Finding a crystal with a wanted Young's modulus among crystals of space group Cm

This part looks for a crystal among 11 crystals of space group Cm whose Young's modulus is 137.49 GPa, with a tolerance of 10.00 GPa. Candidates are calculated one after the other with PET-MAD-S 1.6, using UPET. The following table shows the volume per atom of the candidates, which is known from earlier calculations.

| candidate | volume per atom (Å³) |
|---|---|
| Cd2Cu4Si2TeSe7 | 23.509 |
| Cs6ZnSnS6 | 36.694 |
| TaV3B4 | 9.628 |
| SnPb5Se3S3 | 27.825 |
| Li2CuTeS3I | 23.729 |
| GaIn4Sb3P2 | 29.712 |
| Zn2Cd3TeSe4 | 27.399 |
| NbW3Si6Ge2 | 14.032 |
| RbKY2Cd2As4 | 27.224 |
| Si8GeC3 | 15.945 |
| ZnCd4Hg3Se8 | 28.337 |

Earlier results for crystals of space group Cm show that those with a larger volume per atom mostly have a lower value of the Young's modulus. This was used to guide the choice of candidates.

1. The first candidate is NbW3Si6Ge2, and its Young's modulus comes out as 368.73 GPa.
2. The result lies above the target, so RbKY2Cd2As4 is tried next, as its volume per atom is larger (27.224 Å³). It gives 65.91 GPa.
3. A linear estimate points to a volume per atom of about 24.106 Å³. Among the remaining crystals, Li2CuTeS3I is closest (23.729 Å³). For it, 26.00 GPa is found.
4. The result for Li2CuTeS3I moved away from the target, against the rule of thumb, so the volume per atom is not all that counts. The search goes on from here. Since the result is below the target, a crystal with a smaller volume per atom is chosen next. This is Si8GeC3, whose volume per atom is 15.945 Å³, and it gives 141.86 GPa.

The result is within the tolerance, which means this crystal is the answer, found after four runs.